The question is which of 9 crystals of three elements has a band gap of 5.4 eV, within 0.2 eV. The band gap is calculated for one candidate at a time with AM05 in Quantum ESPRESSO. These calculations start from structures relaxed earlier with r2SCAN. The mean atomic mass of each candidate is already known and is listed below.

```
candidate          mean atomic mass (u)
Ba3GeO (Pm-3m)                      100
V10Si3Pb3 (P-62m)                    76
Y2Si2O7 (P2_1/m)                     31
ZrHf3O8 (C222)                       63
LaCuO2 (R-3m)                        59
La2SO2 (P-3m1)                       68
TaNbN2 (Imm2)                        75
Na3TlF6 (Fm-3m)                      39
GaInSb2 (C222)                      107
```

For crystals of three elements, those whose mean atomic mass is higher have mostly had a band gap that is smaller, according to earlier results. That guides which candidate comes next.

The calculation for ZrHf3O8, the first candidate, gives 4.2 eV. That is too low, so the next candidate should have a lower mean atomic mass: Na3TlF6, with 39 u. It gives 3.5 eV. The result for Na3TlF6 goes against the guide, so mean atomic mass cannot be the only factor. The search continues from here. Since the value is too low, a lower mean atomic mass is needed. Y2Si2O7 has 31 u and gives 5.4 eV. That matches the target of 5.4 eV, and the search stops after three runs.